For Zr5Si2C3 (R-3m), the task is to locate the pressure that gives a mean nearest-neighbour distance of 2.401 Å, with a tolerance of 0.002 Å. The runs are done with r2SCAN in the unnamed plane-wave code. The calculations can only be run at the following settings: 0, 3, 6 and 12 GPa.

A first calculation at 0 GPa yields 2.414 Å.

Our current result is too high. We know from physics that pressure usually brings the atoms closer together. This points to 3 GPa as the next setting, and the calculation gives 2.401 Å.

The result therefore meets the target of 2.401 Å within the tolerance, and we end the search.